To find the biaxial strain in the (100) plane that brings the Fermi velocity of NbRu2Mo (P4/mmm) to 4.620 ×10⁵ m/s within 0.005 ×10⁵ m/s, a series of PBE calculations was run in Elk. Structural relaxation had been carried out in advance with PBEsol. Calculations are, however, available only at -0.75, 0, +0.75 and +1.5 %, so the answer must be drawn from these settings alone.

The calculation at 0 % returns 4.609 ×10⁵ m/s. This is too low, and a single run does not show in which direction to proceed, so a second run is made at -0.75 %. It gives 4.623 ×10⁵ m/s. The target of 4.620 ×10⁵ m/s is thereby met to within the tolerance, and the search stops here. By interpolation, the setting that gives precisely 4.620 ×10⁵ m/s is about -0.589 %.